The task is to find which of 11 hydrogen interstitials in crystals that contain carbon has a defect formation energy of -0.553 eV, within 0.100 eV. The defect formation energy is calculated for one candidate at a time with r2SCAN in the unnamed code. The candidates and their maximum shift of a host atom, as obtained in earlier calculations, are as follows.

| candidate | crystal structure | defect | max. shift of a host atom (Å) |
|---|---|---|---|
| Nb2C | CdI2 type | H interstitial, −1% biaxial strain in the (0001) plane, cell of 28 atoms | 0.03 |
| NbMo2CN2 | P3m1 | H interstitial, cell of 25 atoms | 0.05 |
| Ti2CN | Pmmn | H interstitial, cell of 33 atoms | 0.12 |
| HfTaC2 | R-3m | H interstitial, cell of 29 atoms | 0.09 |
| GeSiC2 | P3m1 | H interstitial, cell of 37 atoms | 0.42 |
| Si4SnC5 | P3m1 | H interstitial, cell of 41 atoms | 0.26 |
| CaB3C3 | R3m | H interstitial, cell of 29 atoms | 0.59 |
| Hf2Ti4C3N3 | Cm | H interstitial, cell of 25 atoms | 0.10 |
| W5Mo2C7 | Cm | H interstitial, cell of 43 atoms | 0.07 |
| ScAl3C3 | P6_3/mmc | H interstitial, cell of 57 atoms | 0.38 |
| C | P6_3/mmc | H interstitial, cell of 73 atoms | 0.34 |

Earlier results for hydrogen interstitials in crystals that contain carbon show that those with a larger maximum shift of a host atom mostly have a higher defect formation energy. This trend guides the choice of candidates here.

First, the H interstitial in C was calculated, giving 5.228 eV. As the value is too high, the search moved to a smaller maximum shift of a host atom, choosing the H interstitial in Nb2C (0.03 Å). The calculation gave -0.571 eV. This identifies the crystal in question, and no further candidates were examined.